Sought is a crystal among 14 crystals that contain boron whose volume per atom is 18.332 Å³ (within 0.700 Å³). Candidates are calculated one after the other with PBEsol, using VASP.

The candidates are listed with their known mean atomic mass.

```
candidate          mean atomic mass (u)
Fe6Si2B (P-62m)                      45
ScBSF4 (F-43m)                       23
InB3As2P2 (Cm)                       45
Al2BSb2As (P3m1)                     64
Ga3BAs4 (P3m1)                       65
YInB2N4 (R3m)                        35
Al2BAsP2 (P3m1)                      34
Al3BAs4 (R3m)                        49
B8PN7 (P3m1)                         13
Al2BN3 (Immm)                        18
GaBAs2 (R3m)                         58
GaB6Sb2As5 (R3m)                     54
Ga3InB2Sb6 (P3m1)                    90
AlB6P3N4 (Cm)                        17
```

Earlier results for crystals that contain boron show that those with a higher mean atomic mass mostly have a larger volume per atom. This was used to guide the choice of candidates.

1. A first calculation for AlB6P3N4 yields 8.626 Å³.
2. Too low a value is found, so the search moves to a higher mean atomic mass. For GaB6Sb2As5, with 54 u, 16.035 Å³ is obtained.
3. Following a straight line through the last two results, a mean atomic mass of about 65 u should fit. Ga3BAs4, with 65 u, is the nearest remaining and gives 20.359 Å³.
4. The linear estimate from the last two results is a mean atomic mass of about 60 u. The remaining candidate nearest to that is GaBAs2, at 58 u, and it gave 17.990 Å³.

With this, the sought crystal is found, and no further candidates were calculated.